Search over pressure for a target lattice parameter a in MgZn2O3 (Imm2)

The search described below seeks the pressure at which MgZn2O3 (Imm2) has a lattice parameter a of 3.1877 Å, within 0.0040 Å, with every run done with rigid-ion Morse in LAMMPS 22 Jul 2025. Runs are available at 0, 5, 10 and 15 GPa and at no other settings, which means the setting in question can only be one of these.

The initial run is made at 0 GPa and gives 3.2204 Å. It is known that pressure usually shortens the lattice parameters. With the current value too high, this pointed the search toward 5 GPa, and the run there gave 3.1861 Å. This lies within the tolerance, so the search ends here after two runs.